At which biaxial strain in the (0001) plane does the c-axis product of resistivity and mean free path of Lu (hcp) reach 5.93 ×10⁻¹⁶ Ω m², within 0.02 ×10⁻¹⁶ Ω m²? Calculations with r2SCAN in the unnamed code answer this. Runs are possible only at 0, +1, +2 and +3 %.

A first calculation at +3 % yields 6.28 ×10⁻¹⁶ Ω m². At the extreme setting of the first run, the value is too high. This leaves settings on one side only. The search moves to +1 %. It gives 6.04 ×10⁻¹⁶ Ω m². Joined by a straight line, the last two runs reach the target at about +0.1 %. So the next run is at 0 %, the nearest setting available. It gives 5.94 ×10⁻¹⁶ Ω m². This matches the target of 5.93 ×10⁻¹⁶ Ω m² within the tolerance. The search stops here.